**On the biaxial strain in the (11-20) plane at which ZnTe (wurtzite) attains a set band gap**

The biaxial strain in the (11-20) plane is to be found at which ZnTe (wurtzite) has a band gap of 2.202 eV, within 0.020 eV. Calculations are done with DD-RSH-CAM in VASP 6.6.1. Relaxation of the structures was done earlier, with HSE06, a different method. Only the settings 0, +1, +2 and +3 % can be used for runs.

The first run is made at +1 %. Result: 2.358 eV.
The result exceeds the target. To learn the direction, a second run is made at +3 %. It gives 2.049 eV.
A straight line through the last two runs reaches the target at about +2.0 %. The nearest available setting, +2 %, gives 2.205 eV.
This is within the tolerance of the target, and the search ends.